# Matching a desired net spin moment per atom within crystals that contain cobalt

The aim is to find, among 15 crystals that contain cobalt, a crystal whose net spin moment per atom is 0.493 μB within 0.070 μB. Each candidate is calculated in turn with PBEsol in GPAW. The volume per atom of each candidate is known from earlier calculations. The values are listed below.

| candidate | structure | volume per atom (Å³) |
|---|---|---|
| AlCo2Rh | Immm | 12.06 |
| Co7Ru | P4/mmm | 10.74 |
| MgCo | WC type | 13.87 |
| FeCo3 | Pmm2 | 10.66 |
| Al3Co | P-3m1 | 14.07 |
| Li2CoSe2 | P-4m2 | 19.19 |
| CoNiPtRu3 | P4mm | 12.66 |
| Co2AgSn | Pmm2 | 14.27 |
| InCoAgPd3 | P3m1 | 15.23 |
| Tl3Co | P4_2/mnm | 22.25 |
| TiTaAl3Co | Amm2 | 14.61 |
| TiCoO3 | R-3 | 9.96 |
| TaCo2 | cubic Laves | 12.28 |
| Cr2FeCoO6 | R3 | 9.40 |
| Fe4Co5Pd | Cmmm | 11.46 |

Earlier results are available for crystals that contain cobalt. They show that the net spin moment per atom mostly falls as the volume per atom rises, so a larger volume per atom points to a smaller net spin moment per atom. This guides the selection.

For AlCo2Rh, the first candidate, the net spin moment per atom is 0.882 μB.

The value lies above the target. The next choice is Co2AgSn, with a larger volume per atom of 14.27 Å³. It gives 0.561 μB.

This crystal is the one that was sought. Its value matches the target of 0.493 μB within the tolerance.